The task is to find, among 8 crystals of space group P4mm that contain oxygen, a crystal with an elastic constant C11 of 296.38 GPa, to within 3.00 GPa. Each candidate is calculated separately with MACE-MPA-0 in MACE 0.3.16. Previous calculations provide the mean nearest-neighbour distance of each candidate. The table lists them.

| candidate | mean nearest-neighbour distance (Å) |
|---|---|
| Th2BiIO2 | 2.7101 |
| Th2PIO2 | 2.6270 |
| MoTeO6 | 1.8764 |
| RbKNb2O6 | 2.1095 |
| Ba2TiPbO6 | 2.1709 |
| Th2AsIO2 | 2.6284 |
| FeBiSO2 | 2.1499 |
| Th2SbIO2 | 2.6995 |

Among crystals of space group P4mm that contain oxygen, a larger mean nearest-neighbour distance has mostly gone with a lower elastic constant C11 in earlier results. The search uses this to choose candidates.

First we calculate RbKNb2O6: the elastic constant C11 is 167.27 GPa.

This is too low, so the next candidate has a smaller mean nearest-neighbour distance: MoTeO6, with 1.8764 Å. It gives 296.75 GPa.

This crystal is the one that was looked for, and the search ends.